A series of GFN1-xTB calculations with tblite 0.8.0 was used to identify the biaxial strain in the (0001) plane at which the mean nearest-neighbour distance of AlGa3O6 (R3) comes to 1.9227 Å, within 0.0030 Å. Calculations are available only at the following settings: -1.5, 0, +1.5 and +3 %.

The search started at -1.5 % with a result of 1.9175 Å.
Because stretching a crystal usually moves its atoms apart, a value that is too low indicates on which side the target lies. The next run was therefore made at 0 % and yielded 1.9305 Å.
Neither -1.5 % nor 0 %, although adjacent and bracketing the target of 1.9227 Å, yields a result within the tolerance. The closest is obtained with -1.5 %, at 1.9175 Å. A linear estimate between the two results gives about -0.9 % for the point at which the target would be met.